This section determines which strain along [010] under uniaxial stress brings the mean nearest-neighbour distance of Al3GaIn2P6 (Cm) to 2.4075 Å within 0.0005 Å, using PET-OMat-S in UPET 0.3.1. Calculations are available only at -2, -1, 0, +1 and +2 %.

The first run, at +1 %, gives 2.4096 Å. It is known that stretching a crystal usually moves its atoms apart. Given a result that is too high, the search continued with 0 %, which gave 2.4078 Å. With this result inside the tolerance, the search is complete.